## Finding the biaxial strain in the (0001) plane that gives MgS (wurtzite) a target maximum zone-centre phonon frequency without LO shift

This page tracks a search for the biaxial strain in the (0001) plane that brings the maximum zone-centre phonon frequency without LO shift of MgS (wurtzite) to 336.6 cm⁻¹ within 0.7 cm⁻¹, with each run done in VASP 6.6.1 at the PBEsol level. Runs are only possible at the following settings: -1.6, -0.8, 0, +0.8 and +1.6 %.

Starting from 0 %, the result is 338.5 cm⁻¹. That is above the target. To see which way the value moves, we also ran at −1.6 % and obtained 345.4 cm⁻¹. Fitting a straight line through the two most recent results gives about +0.44 %, and the nearest setting, +0.8 %, yields 334.9 cm⁻¹. No available setting gives a result within the tolerance. The target, 336.6 cm⁻¹, falls between what 0 % and +0.8 % produce, and these two are neighbours in the range. Of them, +0.8 % comes closest at 334.9 cm⁻¹. Interpolating linearly between the two results puts the target at roughly +0.42 %.